Volume per atom of InP (zinc blende) as a function of share of In replaced by Ga

The aim is to set the share of In replaced by Ga so that InP (zinc blende) reaches a volume per atom of 23.61 Å³, to within 0.30 Å³. Calculations with LDA in CP2K 2026.2 are used for this. The available settings are 0, 25, 50, 75 and 100 %. No others can be run.

The first run is at 50 %. It gives 22.20 Å³.

The value is below the target. To find out which way to move, we add a run at 75 %. This gives 20.94 Å³.

A straight line through the last two runs reaches the target at about 22 %. The nearest setting available is 25 %. It gives 23.52 Å³.

The target is met, so the search finishes.